# Finding the biaxial strain in the (001) plane at which Hf2NiPtSi4 (Pm) reaches a target strain normal to the plane

Calculations at the r2SCAN level in VASP were used to locate the biaxial strain in the (001) plane at which Hf2NiPtSi4 (Pm) attains a strain normal to the plane of -0.821 %, to within 0.200 %. Runs can be carried out only at -1.5, -0.75, +0.75 and +1.5 %, with no intermediate settings.

We began at -1.5 %, which yields 1.969 %. So far the value is too high. It is known that a crystal that is stretched in a plane usually gets thinner across it, and the search therefore continues with +0.75 %, for which we obtain -0.896 %. The run at +0.75 % gives -0.896 % and thus meets the target, which completes the search after two runs.